This section determines the biaxial strain in the (0001) plane for which AlIn3Cd2O8 (R-3m) has a minimum direct gap of 0.894 eV, with a tolerance of 0.010 eV. The calculations were done with VASP at the PBE level. Permitted settings for the runs: 0, +1.2, +2.4 and +3.6 %.

The search starts at 0 %, with a result of 1.073 eV. The first run used a setting at one end of the range, and its result was too high. Only settings on one side of it remain, so +2.4 % is run next. It gives 0.893 eV.

This meets the target of 0.894 eV within the tolerance, and the search stops here. For exactly 0.894 eV, interpolation between the runs gives a setting of about +2.39 %.